We calculate the density of 14 crystals of space group C2/m one by one with LDA in VASP until one reaches 5.38 g/cm³ within 0.20 g/cm³.

We already know the mean atomic mass of all candidates, as the following table shows.

```
candidate   mean atomic mass (u)
Ti2TaNbSe8                  83.4
GeSnSeS3                    61.1
TaCr5N6                     43.7
Mg2Al5                      26.2
LiCrO2                      22.7
Li2CrO3                     19.0
Sc2AlN3                     26.5
Na6ZnSb2                    49.6
ScGaN2                      35.7
Y6AlInN8                    49.2
Li2TaSbO6                   41.3
Mg3Zn2O5                    28.4
Li3Cu2SbO6                  30.5
Hf3SnSe8                   107.2
```

The search relies on earlier results for crystals of space group C2/m, in which a higher mean atomic mass mostly comes with a higher density.

The first candidate is ScGaN2, and its density comes out at 5.85 g/cm³.

To bring the value down, we take Mg3Zn2O5, a crystal with a lower mean atomic mass of 28.4 u. The result is 5.13 g/cm³.

A linear estimate from the last two results suggests a mean atomic mass of roughly 30.9 u. The closest remaining candidate is Li3Cu2SbO6, with 30.5 u, whose calculation yielded 5.43 g/cm³.

This is the crystal in question, and the search ends after three runs.